The question here is which of 11 crystals of three elements has an effective electron mass of 0.466 mₑ, within 0.030 mₑ. The effective electron mass is calculated with PBE in CP2K, one candidate at a time.

The following table gives the band gap of the candidates, as found in earlier calculations.

| candidate | structure | band gap (eV) |
|---|---|---|
| AlB2Sb3 | Imm2 | 0.32 |
| NaCoO2 | R-3m | 0.89 |
| BaZr2O5 | C2/m | 3.11 |
| LiBiO2 | R-3m | 1.14 |
| K4SnS4 | P-43m | 1.64 |
| Zn5HgS6 | P3m1 | 0.85 |
| YAlN2 | R-3m | 0.71 |
| MgMn2F6 | P-3m1 | 2.43 |
| NaTaO3 | R-3 | 4.81 |
| SnSiO4 | P6_3mc | 2.64 |
| SiPbC2 | R3m | 0.68 |

Earlier results for crystals of three elements show that those with a larger band gap mostly have a larger effective electron mass. This guides the choice of the next candidate.

The first candidate is BaZr2O5, and its effective electron mass comes out as 1.031 mₑ. Being above the target, this points to a smaller band gap, so we try K4SnS4 at 1.64 eV. It yields 0.419 mₑ. That falls short, so a crystal with a larger band gap is next. For MgMn2F6, with a band gap of 2.43 eV, we find 0.474 mₑ. This crystal is the one we were looking for, found after three runs.